Finding the biaxial strain in the (010) plane that gives Sc4InN5 (Immm) the right minimum direct gap

To settle which biaxial strain in the (010) plane yields a minimum direct gap of 0.91 eV for Sc4InN5 (Immm), within 0.01 eV, a series of PBE calculations was run in VASP 6.6.1. Runs are available at -1.6, -0.8, 0, +0.8 and +1.6 % and at no other settings.

The first run, at +1.6 %, gives 0.72 eV. The search began at the edge of the range, where the result turned out too low. That narrowed the options to settings on one side only, and the following run, with 0 %, gives 0.81 eV. On a linear estimate, the target lies at about −1.78 %. The nearest setting that can be used is −1.6 %, and it gives 0.91 eV. The result sits close enough to the target to count as a hit, and the search finishes after three runs.